The goal is a volume per atom of 12.76 Å³ for SrSnO3 (I4/mcm), within 0.02 Å³. We look for the pressure that gives it. The runs use LDA in SIESTA. Nothing between the listed points is computed. The available settings are 0, 1.5, 3 and 6 GPa.

The search begins at 0 GPa, which gives 12.97 Å³. Right now we are too high. From physics, pressure lowers the volume per atom. So the next run should use 1.5 GPa. That run gives 12.86 Å³. From a straight line through the last two runs, the target sits at roughly 2.9 GPa. Running at 3 GPa, the closest option, gives 12.75 Å³. This is close enough to 12.76 Å³. We are done, after three runs.